PdPt3Si3Ge (Pm): finding the right biaxial strain in the (010) plane for a target volume per atom

Take PdPt3Si3Ge (Pm). Which biaxial strain in the (010) plane gives it a volume per atom of 15.32 Å³, to within 0.01 Å³? We'll find out by running PET-MAD-S 1.6 in UPET 0.3.1. The choices are -0.5, 0, +0.5 and +1 %. Those are the only settings we can run.

The first run is at +0.5 %, and it gives 15.43 Å³.

Our value is too high. Because stretching a crystal usually gives it more volume, the next step is -0.5 %. It gives 15.32 Å³.

That is inside the tolerance. We end the search after two runs.